We search 12 crystals of space group P3m1 that contain tellurium for one with a density of 7.5 g/cm³, allowing 0.1 g/cm³ either way. Each candidate is calculated on its own, with PBEsol in GPAW.

We already have the mean atomic mass for all candidates, as listed here:

| candidate | mean atomic mass (u) |
|---|---|
| Cd3Te2Se | 112 |
| Zn2Hg2Te2SeS | 112 |
| Cd2Hg2Te3Se | 136 |
| GaAgTe2 | 108 |
| Pb3TeSeS | 143 |
| Hg2TeSe | 152 |
| AlCuTe2 | 86 |
| Zn3TeSeS | 72 |
| AuBiTe2 | 165 |
| Zn2Be2Te2SeS | 64 |
| CdSnPbTe3 | 137 |
| Zn5PbTe6 | 108 |

Here is a helpful pattern from earlier results: among crystals of space group P3m1 that contain tellurium, the mean atomic mass and the density mostly rise together. So we let the mean atomic mass guide our choice.

We begin with Zn2Be2Te2SeS, and the result is 5.0 g/cm³.

The value is below the target. We move to a higher mean atomic mass and pick Cd2Hg2Te3Se, with 136 u, which gives 6.9 g/cm³.

If we draw a straight line through the last two results, the target falls at a mean atomic mass of about 159 u. The closest remaining candidate is AuBiTe2 (165 u), which gives 7.7 g/cm³.

With a straight line through the last two results, the target should be at a mean atomic mass of about 158 u. Nearest to that among the rest is Hg2TeSe, at 152 u, which gives 7.9 g/cm³.

Hg2TeSe moved us away from the target, which the rule of thumb did not predict. This shows that the mean atomic mass is only part of the story. We continue the search. To bring the value down, we go to a crystal with a lower mean atomic mass: Pb3TeSeS, at 143 u. This gives 8.2 g/cm³.

Here the rule of thumb fails, since Pb3TeSeS gives a value further from the target. The mean atomic mass is not all that matters, so we keep searching. Since the result is too high, the next candidate should have a lower mean atomic mass. We take CdSnPbTe3 (137 u) and get 7.5 g/cm³.

This crystal matches the target of 7.5 g/cm³, so we are done after six runs.